Runs with PBEsol in VASP are used to pin down the strain along [001] under uniaxial stress at which the volume per atom of WMo5N6 (C2/m) equals 9.91 Å³, to within 0.01 Å³. The set-up allows 0, +1, +2 and +3 % only, so any answer has to come from one of these.

The first run, at 0 %, gives 9.83 Å³.

Because stretching a crystal usually gives it more volume, and the current value is too low, +1 % is the setting to try next. It gives 9.87 Å³.

On a straight line through the last two results, the target would lie at about +2.0 %. The nearest setting to hand is +2 %. It gives 9.92 Å³.

Inside the tolerance, so no further runs are needed. Three runs in all.